**Searching crystals that contain antimony for a target linear thermal expansion coefficient at 300 K**

Below, 11 crystals that contain antimony are examined one at a time until one has a linear thermal expansion coefficient at 300 K within 0.50 ×10⁻⁶/K of 15.63 ×10⁻⁶/K. Each linear thermal expansion coefficient at 300 K is calculated with PET-OMAD-S in UPET.

For each candidate, the formation energy from earlier calculations is as follows.

| candidate | formation energy (eV/atom) |
|---|---|
| V3Sb (Pm-3n) | -0.257 |
| Ga4SbP3 (P-43m) | -0.282 |
| AlB2SbP2 (P3m1) | -0.007 |
| InAlSb2 (R3m) | -0.084 |
| B3SbAs2 (I-4m2) | 0.149 |
| Li9Bi2Sb (Immm) | -0.598 |
| Ga3SbAs2 (I-4m2) | -0.229 |
| PdSbS (P2_13) | -0.456 |
| In4SbAs2P (R3m) | -0.142 |
| In4SbP3 (P-43m) | -0.135 |
| Al4Sb3As (P3m1) | -0.168 |

Among crystals that contain antimony, a higher formation energy has mostly gone with a smaller linear thermal expansion coefficient at 300 K in earlier results. We use this to pick the next candidate. For the first candidate, In4SbP3, the linear thermal expansion coefficient at 300 K comes out as 6.47 ×10⁻⁶/K. Too low. Moving to a lower formation energy, the search takes PdSbS, at -0.456 eV/atom, which returns 9.88 ×10⁻⁶/K. The value lies below the target. The next candidate, Li9Bi2Sb, has a lower formation energy of -0.598 eV/atom and yields 37.99 ×10⁻⁶/K. No candidate was found. Going by the results collected and the rule used to choose candidates, a crystal that meets the target would have a formation energy between -0.598 eV/atom and -0.456 eV/atom. None of the candidates still untried falls there. The best result, 9.88 ×10⁻⁶/K, belongs to PdSbS.